Finding the strain along [110] under uniaxial stress that gives AlCuSe2 (I-42d) its desired volume per atom

At which strain along [110] under uniaxial stress does the volume per atom of AlCuSe2 (I-42d) reach 22.235 Å³, within 0.009 Å³? Calculations with PET-OMat-S in UPET are used to answer this question. Within this study, a crystal can be computed at 0, +0.75, +1.5 and +2.25 % only.

The first run, at 0 %, gives 22.164 Å³.

It is well established that stretching a crystal usually gives it more volume. As the current result was too low, the setting +0.75 % was the sensible next choice, and it returned 22.229 Å³. The result falls within the tolerance, which concludes the search.